### Setting pressure to obtain a target volume per atom for Hf2SN2 (P-3m1)

For Hf2SN2 (P-3m1), the pressure was sought at which the volume per atom equalled 13.65 Å³ to within 0.04 Å³. The runs used PBEsol in VASP 6.6.1. The workflow allowed runs at 0, 3, 6, 9 and 12 GPa and at no other settings.

The first run, at 0 GPa, gave 13.87 Å³. At this point the result was too high. It is known that pressure lowers the volume per atom. The search therefore moved to 3 GPa, which gave 13.65 Å³. This value was accepted as within the tolerance, which ended the search.